## CsPbBr2F (P4/mmm): setting the band gap by strain along [110] under uniaxial stress

At which strain along [110] under uniaxial stress does CsPbBr2F (P4/mmm) reach a band gap of 1.328 eV, to within 0.005 eV? This is settled by LDA calculations run in GPAW. Runs can be done at -2.25, -1.5, -0.75 and 0 % only.

First run at -2.25 %: 1.291 eV. With the starting run at the edge of the range and its value too low, all remaining candidates lie on one side. Result for -1.5 %: 1.327 eV. That is within tolerance, so the search stops here.